We want to find the share of P replaced by N at which the density of AlGa4P5 (Imm2) comes to 5.4 g/cm³, to within 0.1 g/cm³, using SevenNet-0 calculations in SevenNet. We can run the calculation at 0, 20, 60, 80 and 100 %, but not at settings between these values.

Our first calculation was done at 0 %. It gives 3.7 g/cm³. The first run already used the setting at the end of the range, and its value came out too low. Only settings on one side remain, so the next run used 60 %, which gave 4.5 g/cm³.

The change went the right way but fell short. Moving on to 80 % gives 4.9 g/cm³. We are closer but not there yet, so we continued in the same direction to 100 %. It gives 5.4 g/cm³. This lies close enough to the target value of 5.4 g/cm³, so no further runs are needed.